The question addressed here is at which biaxial strain in its plane the minimum direct gap of BN (single layer) reaches 4.728 eV, within 0.010 eV, and calculations with ABINIT 10.8.3 at the PBEsol level are used to answer it. Calculations are available only at -1, 0, +1 and +2 %, so the answer has to be drawn from these settings.

The search begins at 0 %, where the result is 4.652 eV. The result falls short of the target, but one run alone does not reveal which way to move, so a further calculation at +2 % follows and gives 4.500 eV. On a linear estimate the target lies at about -1.0 %, and at -1 %, the nearest setting available, one obtains 4.729 eV. This value is within the tolerance of the target, so no further runs were needed, and the search was complete after three runs.